Which biaxial strain in the (100) plane gives TaInO4 (Cmmm) a density of 7.78 g/cm³ within 0.02 g/cm³? Calculations with PBE in VASP 6.6.1 answer this. Calculations are available only at -2, -1, 0, +1 and +2 %.

The search begins at -1 %, with a result of 7.91 g/cm³.

The search moves to 0 %, because the value is too high and stretching a crystal usually lowers its density. The result there is 7.78 g/cm³. This meets the target: at 0 % the value is 7.78 g/cm³, after two runs.